At which biaxial strain in the (001) plane does the mean nearest-neighbour distance of Sc5PN4 (I4/m) come to 2.2340 Å, within 0.0010 Å? The following runs with PBE in VASP 6.6.1 settle this. In this workflow the setting can take the values 0, +0.75, +1.5 and +2.25 % and nothing in between.

A first run at 0 % yields 2.2078 Å.

The next run uses +1.5 %. It was chosen because the value so far is too low and because stretching a crystal usually moves its atoms apart. The result is 2.2261 Å.

From a straight line through the last two points, the target should lie near +2.15 %. The nearest setting we can use is +2.25 %, and it gives 2.2336 Å.

The run at +2.25 % gives 2.2336 Å and so meets the target of 2.2340 Å. In total we needed three runs.